The question addressed here is which of 10 crystals of space group R3m reaches a mean nearest-neighbour distance of 2.489 Å, with a tolerance of 0.020 Å. It is answered by calculating the mean nearest-neighbour distance with r2SCAN in VASP, candidate by candidate.

The following table lists the candidates together with their mean atomic mass, which is already known.

```
candidate,mean atomic mass (u)
SrPH,39.87
InBSb2,92.29
MgSnO2,43.75
MgAl3InCdS8,42.07
Mg3Pb5SeS7,88.27
ZrHf2AsC,107.03
Ge3Sn2Pb2C,110.22
Ga3In2As5,81.34
FeSbO3,45.12
NbMoSiC,57.24
```

Previous results for crystals of space group R3m suggest that the mean nearest-neighbour distance is mostly larger when the mean atomic mass is higher, and the candidates are chosen accordingly.

1. The search begins with NbMoSiC, for which the calculated mean nearest-neighbour distance is 2.273 Å.
2. This lies below the target. With its higher mean atomic mass of 81.34 u, Ga3In2As5 is calculated next and gives 2.499 Å.

This lies within the tolerance around the target of 2.489 Å, so this crystal is the one sought. The search required two runs.